The goal is a mean nearest-neighbour distance of 2.1429 Å for Cu3HgC (Pm-3m), within 0.0030 Å. We vary the biaxial strain in the (001) plane and calculate with PBE in SIESTA 5.4.2. Calculations are available only at -2.4, -1.2, 0, +1.2 and +2.4 %.

A first run at -2.4 % yields 2.1333 Å.

Because stretching a crystal usually moves its atoms apart, a result that is too low points to 0 %. That setting gives 2.1680 Å.

The last two runs suggest, by a straight line, about -1.7 %. The closest setting we can use is -1.2 %. It yields 2.1506 Å.

No setting meets the tolerance. The target of 2.1429 Å lies between the results for -2.4 % and -1.2 %, two neighbouring settings. The closer one is -1.2 %, with 2.1506 Å. A straight line between the two results reaches the target near -1.7 %.